Matching a wanted density of states near the Fermi level within a set of crystals of space group Cm that contain nitrogen

Which of 12 crystals of space group Cm that contain nitrogen has a density of states near the Fermi level of 0.410 states/eV per atom, within 0.010 states/eV per atom? We calculate the density of states near the Fermi level for one candidate at a time, with PBEsol in VASP. The table shows the volume per atom for each candidate. These values come from earlier calculations.

| candidate | volume per atom (Å³) |
|---|---|
| ZrHfTi2N4 | 10.54 |
| Al2Ga2SbN3 | 16.71 |
| Ti3VC2N2 | 9.34 |
| CrMoN3F3 | 14.31 |
| AlGa3PN3 | 13.15 |
| TiWN | 11.86 |
| Al2Ga2PN3 | 12.96 |
| AlGa3InAs4N | 20.59 |
| Ga3AsPN | 17.76 |
| Al2Ga2AsN3 | 13.46 |
| Al2GaAsN2 | 14.02 |
| Al4SbN3 | 14.82 |

We choose the next candidate with a rule from earlier results. For crystals of space group Cm that contain nitrogen, the density of states near the Fermi level is mostly lower when the volume per atom is larger.

We start with ZrHfTi2N4. The result is 0.393 states/eV per atom. This lies below the target. So we move to a smaller volume per atom. Ti3VC2N2 has 9.34 Å³ and gives 0.415 states/eV per atom. This is the crystal we want. It took two runs to find it.